### Tuning NaSbO3 (R-3) to a target birefringence by way of the biaxial strain in the (0001) plane

The question is at which biaxial strain in the (0001) plane the birefringence of NaSbO3 (R-3) comes to -0.2327, within 0.0010. It is settled by PBEsol calculations run in VASP. We can run at -1, -0.5, 0, +0.5 and +1 %, nothing in between.

At 0 % the result is -0.2264. The value is above the target. A single run says nothing about direction, so +1 % is tried as well and gives -0.2389.

A linear estimate from the last two runs points to about +0.50 %. The closest available setting, +0.5 %, gives -0.2326. Target reached within the tolerance after three runs, so no further runs are needed.